### Selecting among crystals of space group P4/nmm that contain carbon by formation energy

Which of 10 crystals of space group P4/nmm that contain carbon has a formation energy of -0.881 eV/atom, within 0.020 eV/atom? We answer this by calculating the formation energy of one candidate after another with MACE-MPA-0 in MACE.

For each candidate, the mean nearest-neighbour distance from earlier calculations is given below.

| candidate | mean nearest-neighbour distance (Å) |
|---|---|
| NbCrC | 2.03 |
| NbMoC | 2.11 |
| HfTaC2 | 2.24 |
| HfTiC2 | 2.18 |
| ZrHfC2 | 2.33 |
| CaGeBC | 1.93 |
| TaNbC2 | 2.22 |
| LuNiBC | 1.83 |
| TiVC | 2.03 |
| YNiBC | 1.88 |

The choice of candidates follows a trend from earlier results for crystals of space group P4/nmm that contain carbon: a larger mean nearest-neighbour distance mostly comes with a lower formation energy.

1. The first candidate is NbCrC, with a calculated formation energy of -0.387 eV/atom.
2. To lower the result, we select ZrHfC2, with a larger mean nearest-neighbour distance of 2.33 Å. Its value is -0.949 eV/atom.
3. From the last two results, a linear estimate suggests a mean nearest-neighbour distance of about 2.29 Å. Among the remaining crystals, HfTaC2 (2.24 Å) is closest, and its value is -0.864 eV/atom.

The search is thus complete after three runs, with this crystal as the result.